Calculations with PBEsol in the unnamed plane-wave code are used to find the strain along [0001] under uniaxial stress that brings the volume per atom of CoPtO2 (R-3m) to 10.15 Å³ within 0.01 Å³. Calculations are available only at the following settings: 0, +0.75, +1.5 and +2.25 %.

A first calculation at 0 % yields 10.09 Å³. The value so far is too low. Since stretching a crystal usually gives it more volume, the next run uses +1.5 %, which gives 10.15 Å³. This meets the tolerance, and the search is complete after two runs.